**Picking one of the crystals of space group Cmc2_1 that contain oxygen by its band gap on the k-point mesh**

We go through 12 crystals of space group Cmc2_1 that contain oxygen one at a time, computing the band gap on the k-point mesh with PBE+U in VASP 6.6.1, until one lands within 0.10 eV of 1.50 eV. Gaps under 0.1 eV are given as zero. For each candidate, the formation energy is already known from earlier calculations. The table collects these values.

| candidate | formation energy (eV/atom) |
|---|---|
| CaPrCrO4 | -3.147 |
| V5BO9 | -2.540 |
| BaYCo4O7 | -2.120 |
| ZnCr3NiO8 | -1.831 |
| ScNb2Ni2O9 | -2.473 |
| La3FeO6 | -3.368 |
| V3Ag2PtO8 | -1.587 |
| Nb2Cr2PbO9 | -2.476 |
| La3MnO6 | -3.380 |
| Y3MnO6 | -3.461 |
| YSc2CrO6 | -3.478 |
| Lu3MnO6 | -3.531 |

Earlier results for crystals of space group Cmc2_1 that contain oxygen show that those with a higher formation energy mostly have a smaller band gap on the k-point mesh. This guides the choice of candidates.

First candidate: ScNb2Ni2O9. Its band gap on the k-point mesh comes out at 0.00 eV. That is too low, so we move to a crystal with a lower formation energy: Y3MnO6, at -3.461 eV/atom. It gives 0.68 eV. We need a higher value and turn to Lu3MnO6, with a lower formation energy of -3.531 eV/atom. It returns 1.41 eV. The result meets the target of 1.50 eV, so this crystal is the answer.